**Progress on adjusting strain along [010] under uniaxial stress to bring the volume per atom of GeSn4 (R-3m) to a target value**

For GeSn4 (R-3m), the task is to tune the strain along [010] under uniaxial stress until the volume per atom is 32.54 Å³, within 0.04 Å³. Each setting is calculated with PBEsol in the unnamed code. The available settings are -1.2, 0, +1.2 and +2.4 %, and any answer must come from this list.

The search begins at 0 %, with a result of 32.42 Å³.

Our current value was too low. Physics helps here: stretching a crystal usually gives it more volume. That fixes the side of the next setting, +2.4 %, and the run there gave 32.77 Å³.

From a linear estimate through the last two points, the target lies near +0.8 %. We ran the closest available setting, +1.2 %, and obtained 32.60 Å³.

Settings 0 % and +1.2 % sit next to each other and their results enclose the target of 32.54 Å³. Neither is close enough to count. The nearer one is +1.2 %, which gave 32.60 Å³. Drawing a straight line between the two results, the target would be met at roughly +0.8 %.

The table below lists all runs described above, in the order in which they were made.

```
strain (%),volume per atom (Å³)
0,32.42
2.4,32.77
1.2,32.60
```